### Setting the biaxial strain in the (010) plane to reach a chosen minimum direct gap in Si2GeO6 (C222)

At which biaxial strain in the (010) plane does the minimum direct gap of Si2GeO6 (C222) come to 6.629 eV? We accept results within 0.010 eV. The calculations use HSE06@PBE in GPAW 26.7.0. Before these calculations, the structures had been relaxed with a different method, PBEsol. The runs are limited to 0, +1, +2 and +3 %.

We begin with a run at +2 %. It gives 6.501 eV. The value is too low. With only one run, we do not know which direction helps. We try +1 % next and get 6.572 eV. From the last two runs, a straight line puts the target near +0.2 %. We use 0 %, which is nearest. This gives 6.623 eV. That is close enough to the target of 6.629 eV. The search stops here.